Among 11 crystals that contain platinum, the one with an effective hole mass of 2.60 mₑ, within 0.10 mₑ, is sought. The effective hole mass is calculated with PBEsol in VASP for one candidate at a time.

The following table lists the minimum direct gap of every candidate, as known from earlier calculations.

```json
[
  {"candidate": "SrPtTeO6", "structure": "P312", "minimum direct gap (eV)": 2.34},
  {"candidate": "Mg2Pt3O8", "structure": "P6_3mc", "minimum direct gap (eV)": 1.09},
  {"candidate": "Ti4PdPt3Sn4", "structure": "P-43m", "minimum direct gap (eV)": 0.75},
  {"candidate": "NbInPt", "structure": "half-Heusler", "minimum direct gap (eV)": 0.51},
  {"candidate": "K2PtCl6", "structure": "P4/mnc", "minimum direct gap (eV)": 1.74},
  {"candidate": "Pt4Se3S5", "structure": "Cm", "minimum direct gap (eV)": 0.89},
  {"candidate": "Ti2Pt2SiGe", "structure": "P-4m2", "minimum direct gap (eV)": 0.90},
  {"candidate": "Ti4PdPt3Ge4", "structure": "P-43m", "minimum direct gap (eV)": 0.87},
  {"candidate": "Hf2NiPtSn2", "structure": "R3m", "minimum direct gap (eV)": 1.11},
  {"candidate": "Ca2NiPtO6", "structure": "P-3m1", "minimum direct gap (eV)": 1.14},
  {"candidate": "NbTlPt", "structure": "half-Heusler", "minimum direct gap (eV)": 0.69}
]
```

In earlier results for crystals that contain platinum, the effective hole mass is mostly larger when the minimum direct gap is larger. The selection of candidates is based on this.

The first candidate is Hf2NiPtSn2, for which an effective hole mass of 0.52 mₑ is obtained. The last result falls short of the target. A candidate with a larger minimum direct gap is therefore calculated: SrPtTeO6 (2.34 eV), which yields 2.72 mₑ. A smaller minimum direct gap is sought in the next candidate because the last result lies above the target. This leads to K2PtCl6, with 1.74 eV, which gives 2.62 mₑ. The target is thereby met within the tolerance, and this crystal is taken as the one looked for.